This entry records a search for the biaxial strain in the (111) plane that brings the density of InTe (rock salt) to 6.807 g/cm³, with a tolerance of 0.010 g/cm³. Each run uses vdW-DF-C09 in SIESTA. The settings open to calculation are limited to -3, -2, -1 and 0 %.

The search begins at 0 %, which gives 6.677 g/cm³. At this stage the result is too low. It is known that stretching a crystal usually lowers its density, so the search moved to -2 %, which gave 6.814 g/cm³. As this is within the tolerance around the target, the search ends.